Picking one of the crystals of space group P3m1 that contain palladium by its maximum zone-centre phonon frequency without LO shift

To find which of 11 crystals of space group P3m1 that contain palladium had a maximum zone-centre phonon frequency without LO shift of 196.8 cm⁻¹ (tolerance 6.0 cm⁻¹), I calculated the maximum zone-centre phonon frequency without LO shift candidate by candidate using UPET with PET-OMat-S.

I started from the bulk modulus values that earlier calculations had produced for the candidates:

```
candidate     bulk modulus (GPa)
InCuPd2                      110
NiAuPd2                      161
NiPd2IrSi2                   150
Pd2RuMo3Si3                  169
In3NiPd                       89
Ni5Pd3Si2Ge2                 128
CuPd2Sb                       99
InPdSn                        64
NiPd2PtSi2                   153
MnFePd9Pt                    150
NiPdGe                       108
```

I relied on a trend seen in earlier results for crystals of space group P3m1 that contain palladium: a higher bulk modulus mostly came with a higher maximum zone-centre phonon frequency without LO shift.

The search began with NiPd2IrSi2, for which I got 381.4 cm⁻¹. That was too high, so I took a crystal with a lower bulk modulus next: In3NiPd, with a bulk modulus of 89 GPa. It gave 194.6 cm⁻¹. The result was within the tolerance, so the search among the crystals ended here after two runs.